**Finding the thickness of a film with (010) faces that gives ZrTiN (Cmmm) its target density of states near the Fermi level**

The question for ZrTiN (Cmmm) is at which thickness of a film with (010) faces its density of states near the Fermi level reaches 0.83 states/eV per atom, within 0.01 states/eV per atom. We answer it with PBE calculations in VASP. For this study, runs are limited to 3.8, 7.7, 11.5 and 15.4 Å, with nothing in between.

At 7.7 Å, the first result is 1.00 states/eV per atom. Since the result is too high and a single run gives no direction, we add a run at 15.4 Å, which gives 0.83 states/eV per atom. That result is within the tolerance, which wraps up the search after two runs.